The question is which pressure brings the lattice parameter c of Li2Sn2C3 (R3m) to 27.18 Å within 0.03 Å. It is answered by runs with PBE+D3 in CP2K. The available settings are limited to 0, 2, 4 and 6 GPa.

The first run, at 0 GPa, gives 27.72 Å. So far the value is too high. It is known that pressure usually shortens the lattice parameters. This points to 2 GPa as the next setting. The result is 27.51 Å. A straight line through the last two runs reaches the target near 5.1 GPa. The nearest available setting is 6 GPa, which gives 27.17 Å. This matches the target of 27.18 Å within the tolerance. The search stops here.